### Screening crystals of 5 elements for a chosen Young's modulus

The task is to find which of 11 crystals of 5 elements has a Young's modulus of 66 GPa, within 9 GPa. The Young's modulus is calculated for one candidate at a time, with PBEsol in VASP.

For each candidate, the formation energy is already known from previous calculations. The table collects these values.

| candidate | structure | formation energy (eV/atom) |
|---|---|---|
| YScAlInN4 | P2/m | -1.192 |
| YScTaNbO8 | P2 | -3.265 |
| Zn3CdSiSnO8 | R3m | -1.654 |
| ZrTiSi2N4O2 | P1 | -1.833 |
| CuAg2Se3C3N3 | Cm | 0.344 |
| Ga2AgAsSeS | C222_1 | -0.386 |
| CdCuAgSiSe4 | I-4 | -0.339 |
| YTaSiGeO8 | I-4m2 | -2.770 |
| Mg4GaInAg2S8 | Amm2 | -0.944 |
| ZrHfTiSiO8 | Imm2 | -3.181 |
| Al2In2SbAs2P | Amm2 | -0.226 |

Among crystals of 5 elements, a higher formation energy mostly goes with a lower Young's modulus. The search uses this to pick candidates.

ZrHfTiSiO8 is calculated first. It gives 269 GPa.

The result is too high. So the search turns to a higher formation energy. The choice is Ga2AgAsSeS, at -0.386 eV/atom. Its result is 66 GPa.

This value is close enough to the target. No further crystal is checked.